Goal: the biaxial strain in the (001) plane at which Si (Ia-3) has a minimum optical phonon frequency of 154.6 cm⁻¹, within 0.2 cm⁻¹. Calculations with PBE in VASP 6.6.1. The settings are limited to -2, -1, +1 and +2 %.

First run at -2 %: 146.3 cm⁻¹.

Since the first run already sat at an end of the range and came out too low, the search can only move the other way. +1 % gives 154.5 cm⁻¹.

This lies within tolerance. No further runs are needed.